**A wanted volume per atom for Nb2Pb4O9 (P-3m1) by adjusting the pressure**

Sought: the pressure that brings the volume per atom of Nb2Pb4O9 (P-3m1) to 15.79 Å³, within 0.07 Å³. Each run uses r2SCAN in VASP. Only the settings 0, 2, 4 and 8 GPa are available for calculation, and no values in between can be run.

Starting at 4 GPa, the result is 15.29 Å³. It is known that pressure lowers the volume per atom. Because the current value is too low, the next run used 2 GPa and obtained 15.59 Å³. A linear estimate puts the target at roughly 0.7 GPa, so the next run is at 0 GPa, the closest setting. It gives 15.93 Å³. The search ends without a match. The target of 15.79 Å³ lies between the results for 0 GPa and 2 GPa, which are adjacent settings, yet both miss the tolerance. Of the two, 0 GPa comes closest with 15.93 Å³. Linear interpolation puts the target near 0.8 GPa.